The question is which of 11 crystals of space group R-3m has a linear thermal expansion coefficient at 300 K within 0.80 ×10⁻⁶/K of 5.98 ×10⁻⁶/K. Calculations with PET-OMAD-S in UPET 0.3.1 are made for one candidate after another. Earlier calculations provide the Debye temperature of the candidates. The following table summarises them.

\begin{tabular}{lr}
\hline
candidate & elastic Debye temperature (K) \\
\hline
NaYSe2 & 265.10 \\
Al2AsP & 430.19 \\
CdPb3Te4 & 149.20 \\
ScZr2B6 & 924.84 \\
LiCoO2 & 692.36 \\
Sr2BrN & 285.54 \\
Ti2NbB6 & 1033.55 \\
Zr2NbB6 & 851.89 \\
NaYS2 & 365.69 \\
NaYO2 & 458.51 \\
K4ZnAs2 & 161.75 \\
\hline
\end{tabular}

Earlier results for crystals of space group R-3m point to a relation between Debye temperature and linear thermal expansion coefficient at 300 K. A higher Debye temperature mostly comes with a smaller linear thermal expansion coefficient at 300 K. The search is guided by this relation. The first calculation is for NaYSe2. It yields a linear thermal expansion coefficient at 300 K of 25.42 ×10⁻⁶/K. The result is above the target. The next candidate, Ti2NbB6, has a higher Debye temperature of 1033.55 K and gives 6.60 ×10⁻⁶/K. The result meets the target of 5.98 ×10⁻⁶/K within the tolerance. This crystal is the one sought, and the search ends after two runs.